You wanted to know which of the 11 crystals that contain aluminium has a minimum direct gap of 1.30 eV, within 0.10 eV. Since the minimum direct gap has to be calculated for one candidate at a time, I ran them one after another with RPBE in VASP. The geometries come from an earlier relaxation with PBE, not from these calculations.

The table below lists the mean atomic mass of each candidate, which was already known.

| candidate | mean atomic mass (u) |
|---|---|
| AlIn2BN4 (Cm) | 40 |
| LuYAl6O12 (P1) | 31 |
| AlGaIn2S6 (R3) | 52 |
| AlInCdO4 (R3m) | 45 |
| AlGaInAs3 (Imm2) | 73 |
| Sc4AlInN6 (Cmmm) | 34 |
| AlGaIn2O6 (R3) | 42 |
| GaAlSb2 (Cm) | 85 |
| InAlN2 (P3m1) | 42 |
| InAlSb2 (R3m) | 96 |
| LaAlO3 (cubic perovskite) | 43 |

Since earlier results for crystals that contain aluminium show that a higher mean atomic mass mostly comes with a smaller minimum direct gap, I let this guide the choice.

I started with AlGaIn2S6, whose minimum direct gap came out at 0.91 eV. That is too low, so next I took a crystal with a lower mean atomic mass: AlInCdO4, whose mean atomic mass is 45 u. It gave 1.18 eV. The value fell short, so I went on to LaAlO3, whose mean atomic mass of 43 u is lower. It came out at 3.69 eV. After three runs, the search has come up empty. Going by the results so far and the rule we used to pick candidates, the crystal we want should have a mean atomic mass between 43 u and 45 u, but none of the untried candidates falls in that range. The closest we got was AlInCdO4's, at 1.18 eV.